**Searching among crystals that contain gallium for a chosen band gap**

Which of 10 crystals that contain gallium reaches a band gap of 1.70 eV, within 0.05 eV? To answer this, I computed the band gap of one candidate at a time with LDA in GPAW. The structures used here had been relaxed with r2SCAN in advance. For all candidates the mean atomic mass is available beforehand. I list it in the following table.

```
candidate           mean atomic mass (u)
Ga3InSb2As2 (P3m1)                  89.7
Ga4Sb3As (Cmmm)                     89.9
Al2Ga3InSb6 (Cm)                    92.4
Al2GaAs2P (Imm2)                    50.8
LaGa5Pt (P4/mmm)                    97.5
GaSb (I-4m2)                        95.7
LuAlGa2Se6 (R3)                     81.5
Al2GaInN4 (Pm)                      36.8
AlGa2Sb2As (Imm2)                   80.8
AlGaIn4As3P3 (Cm)                   72.8
```

Within crystals that contain gallium, earlier calculations show that the band gap mostly moves against the mean atomic mass, such that a higher mean atomic mass means a smaller band gap. The search followed this trend. The search opened with Al2GaAs2P, which yielded 1.36 eV. The value falls short of the target. I therefore chose a candidate with a lower mean atomic mass, namely Al2GaInN4 (36.8 u), and obtained 1.73 eV. With this result inside the tolerance, I identified this crystal as the one sought.